## Identifying a crystal of suitable density among crystals that contain hydrogen

The task is to identify which of 8 crystals that contain hydrogen reaches a density of 2.3 g/cm³ within 0.1 g/cm³. Calculations with r2SCAN+rVV10 in the unnamed plane-wave code treat one candidate at a time.

The table below lists each candidate together with its mean atomic mass, which is known beforehand.

```
candidate         structure  mean atomic mass (u)
PH2C8OF3                P-1                 13.47
H2C9S2I2N2              P-1                 26.83
SiH22C16Br6N2F2         P-1                 16.08
MgH6C2               P2_1/c                  6.04
H2SeC6S2Br2             P-1                 29.00
H8C16S3          P2_12_12_1                 10.98
MnH2O2                 C2/m                 17.79
H3C4S2NO                P-1                 13.20
```

The choice of candidates is guided by earlier results for crystals that contain hydrogen, in which a higher mean atomic mass mostly coincides with a higher density.

The first candidate is MgH6C2, with a density of 1.2 g/cm³.

To raise the value, the next candidate is SiH22C16Br6N2F2, with a higher mean atomic mass of 16.08 u. Its result is 2.3 g/cm³.

This crystal fulfils the condition, which concludes the search.